Which of 10 crystals of space group Immm that contain nitrogen has a density of 6.57 g/cm³, within 0.20 g/cm³? The density is calculated with MACE-MPA-0 in MACE, one candidate at a time.

Candidates, with their mean atomic mass as already known:

```json
[
  {"candidate": "VW2N3", "mean atomic mass (u)": 76.8},
  {"candidate": "Zr2InN3", "mean atomic mass (u)": 56.5},
  {"candidate": "HfTi4N5", "mean atomic mass (u)": 44.0},
  {"candidate": "Y2Sc5N7", "mean atomic mass (u)": 35.8},
  {"candidate": "Ta2Nb3N5", "mean atomic mass (u)": 71.1},
  {"candidate": "Hf2TiNb2N5", "mean atomic mass (u)": 66.1},
  {"candidate": "Hf3V2N5", "mean atomic mass (u)": 70.7},
  {"candidate": "Sc3SN2", "mean atomic mass (u)": 32.5},
  {"candidate": "Zr4HfN5", "mean atomic mass (u)": 61.3},
  {"candidate": "Nb2MoN3", "mean atomic mass (u)": 54.0}
]
```

The search is guided by earlier results for crystals of space group Immm that contain nitrogen, in which a higher mean atomic mass mostly came with a higher density.

The first candidate is Sc3SN2. Its density comes out as 4.06 g/cm³.

The value is too low. The candidate HfTi4N5 has a higher mean atomic mass, 44.0 u, and its result is 7.26 g/cm³.

Above target, so the next candidate is Y2Sc5N7, with a lower mean atomic mass of 35.8 u. It gives 4.74 g/cm³.

Outcome: no crystal found. Taken together, the results and the search rule put the expected mean atomic mass between 35.8 u and 44.0 u. None of the candidates not yet computed falls in this interval. Closest value obtained: 7.26 g/cm³, for HfTi4N5.